**Search among crystals that contain zinc for a crystal with a specified band gap**

To identify a crystal with a band gap of 3.77 eV (tolerance 0.10 eV) among 9 crystals that contain zinc, PBE calculations were run in SIESTA for one candidate at a time. Prior to these calculations, the structures were relaxed with PBEsol. The mean atomic mass was already known for every candidate and is listed below.

| candidate | structure | mean atomic mass (u) |
|---|---|---|
| TiZn | CsCl type | 56.62 |
| ScZnInO4 | R3m | 41.31 |
| LaZnCo3Ni | P-6m2 | 73.30 |
| ZnAg2Pt | P4/mmm | 119.05 |
| MgZn2O3 | P6_3mc | 33.84 |
| MgZnCdO3 | P3m1 | 41.68 |
| ZnCdC4S4N4 | I-4 | 29.29 |
| La2TiZnO6 | Fm-3m | 48.71 |
| LiZn2O3 | C2/c | 30.95 |

Among crystals that contain zinc, earlier results showed that the band gap was mostly smaller where the mean atomic mass was higher, and candidates were chosen accordingly. For TiZn, the first crystal calculated, the result was 0.00 eV. As the last result was too low, the search moved to a lower mean atomic mass and took ZnCdC4S4N4 (29.29 u), giving 3.75 eV. This crystal met the requirement, and the search ended after two runs.